Identifying a crystal of specified mean nearest-neighbour distance among crystals that contain lead

Which of 9 crystals that contain lead has a mean nearest-neighbour distance of 2.162 Å, to within 0.030 Å? To answer this, candidates are calculated one after another with MACE-MPA-0 in MACE.

The candidates are listed below together with their mean atomic mass, which is known beforehand.

| candidate | mean atomic mass (u) |
|---|---|
| SrTiSnPbO6 (Pmmm) | 55.7 |
| CdPbSe2 (R-3m) | 119.4 |
| TiPbSeO2 (P4/mmm) | 73.2 |
| YPbPS (P4/mmm) | 89.8 |
| SrGe2PbO6 (Fm-3m) | 53.6 |
| NbGaPb2O6 (P4/mmm) | 67.3 |
| RuPbS4 (Cmmm) | 72.8 |
| Ba2Sr2Zr2SnPbO12 (P-4m2) | 57.5 |
| Nb6InPb (Pm-3) | 109.9 |

Since earlier results for crystals that contain lead show a larger mean nearest-neighbour distance mostly where the mean atomic mass is higher, the candidates are chosen with this in view.

The first calculation, for TiPbSeO2, gives 2.288 Å. The value is above the target. A lower mean atomic mass is therefore sought, and NbGaPb2O6 (67.3 u) is calculated next, giving 2.148 Å. It is thus the crystal that was sought, and the search ends here.